### Screening crystals of space group C2/m that contain oxygen by effective hole mass

Which of 9 crystals of space group C2/m that contain oxygen reaches an effective hole mass of 0.669 mₑ, within 0.060 mₑ? We answer by computing candidates in turn with mBJ in VASP. We used structures relaxed previously with PBEsol.

Earlier calculations give the minimum direct gap of each candidate, as listed below.

| candidate | minimum direct gap (eV) |
|---|---|
| Al2O3 | 6.69 |
| HfGe3O8 | 3.81 |
| TiGe3O8 | 3.34 |
| LaY5Ta2O14 | 4.68 |
| Y5ScTa2O14 | 4.52 |
| LiAg7O4 | 0.95 |
| LuY5Ta2O14 | 4.56 |
| AlGaAg2O4 | 2.53 |
| ZrGe3O8 | 3.71 |

In earlier results for crystals of space group C2/m that contain oxygen, a larger minimum direct gap usually accompanies a larger effective hole mass. Candidates are chosen with this in mind.

We compute LuY5Ta2O14 first and obtain 2.857 mₑ. This exceeds the target. The next candidate has a smaller minimum direct gap. We choose LiAg7O4, with 0.95 eV, which yields 0.690 mₑ. This lies within the tolerance, so this crystal is the one looked for.